We have 12 crystals of space group P6/mmm to choose from. We want one with a density of 10.0 g/cm³, give or take 0.3 g/cm³. Each candidate is calculated in turn with PBE in VASP.

The table below gives the known mean atomic mass of each candidate.

<table>
<tr><th>candidate</th><th>mean atomic mass (u)</th></tr>
<tr><td>Sc3B2P</td><td>31.2</td></tr>
<tr><td>RbLa2Cl2</td><td>86.8</td></tr>
<tr><td>Mg7O</td><td>23.3</td></tr>
<tr><td>Ti3Al2</td><td>39.5</td></tr>
<tr><td>Al4Ir</td><td>60.0</td></tr>
<tr><td>KNi2</td><td>52.2</td></tr>
<tr><td>Hf2Br</td><td>145.6</td></tr>
<tr><td>Sr2W</td><td>119.7</td></tr>
<tr><td>Be3GaSb3</td><td>66.0</td></tr>
<tr><td>KBe2</td><td>19.0</td></tr>
<tr><td>PrRh3H</td><td>90.1</td></tr>
<tr><td>Li3ZrN2</td><td>23.3</td></tr>
</table>

Earlier results give us a rule of thumb for crystals of space group P6/mmm. When the mean atomic mass is higher, the density is mostly higher too. This guides which candidate we try.

We start with Be3GaSb3. The result is 2.8 g/cm³. Too low. The next candidate should have a higher mean atomic mass. We choose Hf2Br, whose mean atomic mass is 145.6 u, and get 10.1 g/cm³. It meets the target within the tolerance. We have found our crystal.